The question is which strain along [010] under uniaxial stress gives LuYTa2O8 (C2) a density of 8.46 g/cm³, with a tolerance of 0.01 g/cm³. MACE-MPA-0 calculations in MACE settle it. The choice is limited to 0, +1, +2 and +3 %, since calculations are possible at these settings and at no others.

A first run at +1 % yields 8.42 g/cm³.

It is known that stretching a crystal usually lowers its density. Because the current value is too low, the next run used 0 % and obtained 8.46 g/cm³. This is within the tolerance. The search is complete after two runs.